**Selecting one of the crystals of three elements by its electronic permittivity**

Among 10 crystals of three elements, we look for one with an electronic permittivity of 6.8 ± 0.2. Candidates are calculated one by one with PBEsol in VASP 6.6.1. Each candidate's band gap is already available from earlier calculations, as shown here.

| candidate | band gap (eV) |
|---|---|
| BaPbF6 (R-3m) | 2.97 |
| Mg3ZnO4 (Pmm2) | 1.79 |
| In3BiO6 (R3) | 1.74 |
| SrICl (half-Heusler) | 4.09 |
| SrCu2O2 (I4_1/amd) | 1.76 |
| BaSr3O4 (Pm-3m) | 2.31 |
| ScGaN2 (Pmmn) | 1.41 |
| NbAlO4 (P2_12_12) | 2.27 |
| NaAsSe2 (R3m) | 0.48 |
| Ti3SnO8 (Cmmm) | 1.67 |

Among crystals of three elements, a larger band gap has mostly gone with a lower electronic permittivity in earlier results, and the search uses this. For NaAsSe2, the first candidate, the calculated electronic permittivity is 14.4. Since the value exceeds the target, we pick BaSr3O4, with a larger band gap of 2.31 eV. Its result is 4.0. A linear estimate from the last two results places the target near a band gap of 1.82 eV. The closest candidate left is Mg3ZnO4, at 1.79 eV, which yields 3.4. The result for Mg3ZnO4 moved away from the target, against the rule of thumb, so the band gap is not all that counts. The search continues. Since the value falls short of the target, we pick ScGaN2, with a smaller band gap of 1.41 eV. Its result is 9.1. By a linear estimate, the target corresponds to a band gap of about 1.56 eV. The next candidate is Ti3SnO8, nearest at 1.67 eV, which gives 6.8. This is the crystal the search was looking for. It took five runs.